Which of 10 crystals with the spinel structure has an isotopically pure lattice thermal conductivity at 300 K of 6.26 W/(m K), within 1.00 W/(m K)? To answer this, the isotopically pure lattice thermal conductivity at 300 K was calculated one candidate at a time using PET-MAD-S 1.6 in UPET.

The following table gives the mean atomic mass of each candidate, which was known before the search.

```
candidate  mean atomic mass (u)
MgIn2S4                      55
In2CdS4                      67
Mg2SiO4                      20
MgAl2O4                      20
MgRh2O4                      42
ZnIn2S4                      60
MgAl2S4                      30
MgIn2O4                      45
MgGa2O4                      33
Mg2GeO4                      26
```

For crystals with the spinel structure, earlier results indicate that a higher mean atomic mass usually goes together with a lower isotopically pure lattice thermal conductivity at 300 K. This helped in deciding which candidate to try.

I started with MgGa2O4, and its isotopically pure lattice thermal conductivity at 300 K comes out as 20.79 W/(m K).

Since the result is too high, I chose a crystal with a higher mean atomic mass next, namely MgIn2O4 (45 u), and it gives 24.70 W/(m K).

This does not fit the rule of thumb, since the result for MgIn2O4 is further from the target, which means that more than the mean atomic mass is involved, and the search continues. Since the result is too high, I chose a crystal with a higher mean atomic mass next, namely In2CdS4 (67 u), and it gives 4.44 W/(m K).

Drawing a straight line through the last two results, the target would be reached at a mean atomic mass of about 65 u, so the nearest remaining candidate, ZnIn2S4 (60 u), was calculated next and gives 6.35 W/(m K).

That is within the tolerance, which identifies this crystal as the one being searched for.